Au (fcc): share of Au replaced by Rh needed for a given density

Target: density of 12.5 g/cm³ for Au (fcc), within 0.3 g/cm³. Setting to vary: share of Au replaced by Rh. Calculations with PBEsol in Quantum ESPRESSO. We can compute at 0, 25, 50, 75 and 100 % and at no other settings.

First run at 0 %: 19.3 g/cm³.

The first run used the setting at one end of the range. Its value was too high. Only settings on one side are left, so 50 % is next. It gives 16.4 g/cm³.

Good direction. Not enough. Tried 75 %: 14.6 g/cm³.

Right direction, not far enough. Next: 100 %. It gives 12.6 g/cm³.

This is within the tolerance of the target. The search ends.